## Biaxial strain in the (001) plane as a control on the mean nearest-neighbour distance of TiSi (rock salt)

This section traces a search for the biaxial strain in the (001) plane at which the mean nearest-neighbour distance of TiSi (rock salt) equals 2.5037 Å, within 0.0020 Å, based on PET-MAD-S 1.6 calculations performed in UPET. No settings other than -1.5, -1, -0.5 and 0 % were considered in the runs.

A first calculation at 0 % gives a value of 2.5283 Å. The current value is too high, and the physics offers a clear guide here: stretching a crystal usually moves its atoms apart. Following this, the search turns to -0.5 %, where the value is 2.5160 Å. The last two runs, joined by a straight line, point to roughly -1.00 %. At -1 %, the closest setting available, the value is 2.5034 Å. The value falls within the tolerance, and the search stops here, having used three runs.